The question here is at which pressure the mean nearest-neighbour distance of In2AsP (P-4m2) reaches 2.568 Å, within 0.001 Å. I answer it with calculations using PBEsol in Quantum ESPRESSO 7.5. Runs are possible only at the following settings: 0, 0.5, 1 and 2 GPa.

First run: at 0 GPa, the value is 2.575 Å. The value so far is too high. Since pressure usually brings the atoms closer together, the next run moves to 0.5 GPa, which gives 2.568 Å. That is close enough to the target of 2.568 Å, and the search stops after two runs.